# Choosing the share of As replaced by Sb that gives Al3Ga4InAs8 (Pm) a wanted lattice parameter a

We look for the share of As replaced by Sb at which Al3Ga4InAs8 (Pm) has a lattice parameter a of 7.1594 Å. A deviation of up to 0.0300 Å is accepted. The calculations use PET-OMat-S in UPET. Runs can be carried out at 0, 12.5, 50, 75 and 100 % and at no other settings.

The search starts at 0 %. The result is 7.1004 Å.

The first run was made at a setting at one end of the range, and its value was too low, so only settings on one side remain. The next run therefore uses 12.5 %, which gives 7.1706 Å. The result lies within the tolerance. The search took two runs in total.